**Setting biaxial strain in the (100) plane to reach a chosen density in HfTa2Nb3C6 (Cm)**

This brief records a search for the biaxial strain in the (100) plane that brings the density of HfTa2Nb3C6 (Cm) to 11.191 g/cm³, to within 0.040 g/cm³, using PET-MAD-S 1.6 as implemented in UPET 0.3.1. The admissible settings are limited to -3, -1.5, 0, +1.5 and +3 %.

The run at 0 % returns 10.839 g/cm³.

At this stage the result is too low. It is known that stretching a crystal usually lowers its density. The search therefore moves to -1.5 %, where the value is 11.021 g/cm³.

From the last two runs, a linear estimate puts the target at approximately -2.9 %. The nearest setting that can be used is -3 %, which gives 11.217 g/cm³.

With this result inside the tolerance, the search stops.

The table below lists all runs described above, in the order in which they were carried out.

| strain (%) | density (g/cm³) |
|---|---|
| 0 | 10.839 |
| -1.5 | 11.021 |
| -3 | 11.217 |